# Crystals of three elements: selection of a candidate by effective electron mass

The task is to identify which of 14 crystals of three elements has an effective electron mass of 0.521 mₑ, within 0.020 mₑ. The effective electron mass is calculated with PBE in GPAW, one candidate at a time.

The band gap of each candidate is known from earlier calculations and is listed below.

| candidate | structure | band gap (eV) |
|---|---|---|
| LaAlS3 | I-4m2 | 0.51 |
| BaPbTe2 | P4/mmm | 1.06 |
| Al2InN3 | P3m1 | 1.10 |
| MgPbSe2 | R3m | 1.24 |
| Al2InAs3 | I-4m2 | 0.85 |
| MgTiO3 | R3m | 2.33 |
| Si2SnC3 | Imm2 | 1.10 |
| MgZn5O6 | Cm | 1.08 |
| MgZnSe2 | Cm | 1.75 |
| Al4GeO8 | C2/m | 3.71 |
| Cs2BrCl | P4mm | 4.41 |
| K2ClF | Pma2 | 5.03 |
| Rb2ClF | Pma2 | 4.70 |
| YScO3 | P3m1 | 3.61 |

For crystals of three elements, earlier results indicate that the effective electron mass is mostly larger where the band gap is larger. This trend is used to choose the next candidate.

Starting with MgZnSe2, one obtains an effective electron mass of 0.145 mₑ. This is too low, so a crystal with a larger band gap is taken next. The choice is Cs2BrCl, with a band gap of 4.41 eV, and it gives 0.341 mₑ. The value is below the target. A larger band gap is therefore sought, and K2ClF (5.03 eV) is calculated next, giving 0.529 mₑ. This crystal therefore meets the target of 0.521 mₑ, and the search concludes after three runs.